**Search over pressure for a target minimum direct gap in CsBr (rock salt)**

The question is at which pressure the minimum direct gap of CsBr (rock salt) reaches 5.033 eV, within 0.020 eV. Calculations with SCAN in VASP answer it. Runs are available only at 0, 1, 2 and 3 GPa.

Run one is at 0 GPa and gives 4.863 eV. The starting setting was the most extreme one available. Its value fell short of the target. Settings on the far side do not exist, so the search moved the other way. With 2 GPa, the value is 5.173 eV. From a straight line through the last two runs, the target lies at about 1.1 GPa. At 1 GPa, the nearest setting, the result is 5.037 eV. This is within the tolerance of the target, so the search stops.